At what strain along [0001] under uniaxial stress does ZrSi3O8 (P3) reach a band gap of 5.622 eV, within 0.009 eV? I worked it out with r2SCAN calculations in VASP. Keep in mind that I can only compute at -0.8, 0, +0.8 and +1.6 %.

At 0 % the first calculation gives 5.680 eV. The value is above the target, and with a single point I can't tell the direction, so I tried +0.8 % next, which gives 5.616 eV. That falls inside the tolerance, and the search took two runs in total. Between the runs, an interpolation puts exactly 5.622 eV at about +0.725 %.